Which of 11 crystals of space group Amm2 has a mean nearest-neighbour distance of 2.317 Å, within 0.020 Å? The mean nearest-neighbour distance is calculated for one candidate at a time with PBEsol in the unnamed code. As a guide, the known values of the mean atomic mass are listed below for each candidate.

| candidate | mean atomic mass (u) |
|---|---|
| ZrTi2WSi8 | 49.6 |
| K2TiWO6 | 40.6 |
| Sr2Mg5Pt5 | 106.0 |
| TaAlCu | 90.5 |
| ZrTiAl4O10 | 25.4 |
| Ag5PS4Cl2 | 64.1 |
| Al2In2BiAs3 | 89.7 |
| TiVSi4 | 35.2 |
| Hf2Co4Si3Ge | 75.0 |
| Ti3MoCN3 | 36.7 |
| Ta2NbCN2 | 82.5 |

The choice of the next candidate follows a tendency seen in earlier results for crystals of space group Amm2, where a higher mean atomic mass mostly goes with a larger mean nearest-neighbour distance.

1. The first candidate is K2TiWO6, with a mean nearest-neighbour distance of 1.989 Å.
2. The value falls short of the target, so we turn to a higher mean atomic mass and calculate Hf2Co4Si3Ge (75.0 u), which yields 2.340 Å.
3. A straight line through the last two results puts the target at a mean atomic mass of about 72.7 u. Of the crystals left, Ag5PS4Cl2 comes nearest, with 64.1 u, and gives 2.321 Å.

With this result, the crystal sought has been found, after three runs in total.